Question: at which pressure does the density of LaAs (rock salt) reach 6.264 g/cm³, within 0.020 g/cm³? Answered with PBEsol calculations in SIESTA 5.4.2. Only the settings 0, 1, 2, 3 and 4 GPa are open for runs.

First run at 0 GPa: 6.197 g/cm³. The last result is too low, and pressure raises the density. The next run therefore uses 2 GPa and gives 6.349 g/cm³. Drawing a straight line through the last two results gives about 0.9 GPa. 1 GPa is the nearest setting and yields 6.277 g/cm³. That is near enough to 6.264 g/cm³, so the search ends after three runs.